# Screening crystals of space group I-4 for a target minimum direct gap

The target is a minimum direct gap of 4.8 eV ± 0.1 eV. Among 11 crystals of space group I-4, candidates are calculated one by one using HSE06 (VASP).

Earlier calculations give the volume per atom of each candidate:

| candidate | volume per atom (Å³) |
|---|---|
| MgAg2SiTe4 | 31.346 |
| CdAg2SiTe4 | 31.735 |
| Li2AlGaSe4 | 23.280 |
| InCdAgSiSe4 | 28.952 |
| SiGeO4 | 15.806 |
| HfSi5N8 | 10.380 |
| AlAu2BSe4 | 21.434 |
| ZnAgSbO4 | 16.972 |
| Zn2GaPN4 | 10.622 |
| MgCuAgSiS4 | 20.245 |
| MgHgGe2As4 | 24.937 |

For crystals of space group I-4, a smaller minimum direct gap is mostly found together with a larger volume per atom, according to earlier results. Candidates are chosen accordingly.

Starting with AlAu2BSe4, the minimum direct gap is 1.3 eV. The last value lies below the target. Moving to a smaller volume per atom, HfSi5N8 (10.380 Å³) is calculated, and 4.8 eV is obtained. This crystal meets the criterion. The search ends after two runs.